Which biaxial strain in the (110) plane gives RbF (rock salt) a minimum direct gap of 5.66 eV, to a tolerance of 0.01 eV? Runs with PBE+D4 in CP2K 2026.2 settle the question. Results can be obtained at -3, -2, -1 and 0 % and at no other setting.

A first run at 0 % gives 5.53 eV. The search began at the end of the range. That first value was too low. So the remaining settings all lie on one side. Next comes -1 %, which gives 5.58 eV. Drawing a straight line through the two latest results gives roughly -2.6 %. The run is made at -3 %, the nearest available, and returns 5.65 eV. That result lies within the tolerance, and the search is complete.